Our target is a volume per atom of 13.0 Å³, within 0.2 Å³, among 11 crystals that contain oxygen. The volume per atom is calculated one crystal at a time with PBEsol in VASP. Here are the candidates with their known mean atomic mass:

```
candidate           mean atomic mass (u)
ZrHfSO3 (Pmm2)                        58
BaGa2SnO6 (P4/mmm)                    49
LaSc3O6 (P3m1)                        37
TiTaNbVO8 (Pm)                        42
Co4Cu3PtO8 (R-3m)                     47
Na2TaNO6 (R32)                        34
FeHO2 (Pmn2_1)                        22
LaFeO3 (Imma)                         49
Li2VCo3O8 (R-3m)                      26
YInSeO (R3m)                          75
ScFeBiSbO6 (R3)                       53
```

Earlier results give a guide for crystals that contain oxygen: when the mean atomic mass is higher, the volume per atom is mostly larger as well.

The first candidate, BaGa2SnO6, comes out at 11.6 Å³. The value is too low. Going to a higher mean atomic mass, the next candidate is ScFeBiSbO6 at 53 u, giving 13.1 Å³. This crystal meets the target, and we stop after two runs.